This entry tracks a search over biaxial strain in the (0001) plane for Mn3Fe3Sn2 (P-6m2). The target is a density of 8.966 g/cm³ within 0.009 g/cm³, and each run uses PBEsol in VASP 6.6.1. Of all possible settings, only -0.5, 0, +0.5 and +1 % can be used in a run.

Starting point -0.5 % yields 9.033 g/cm³. Because stretching a crystal usually lowers its density, a value that is too high means stepping toward +0.5 %. Result: 8.911 g/cm³. From the last two runs, a linear estimate gives roughly +0.05 %. The closest setting that can be run is 0 %, and it yields 8.971 g/cm³. This meets the tolerance. Search finished.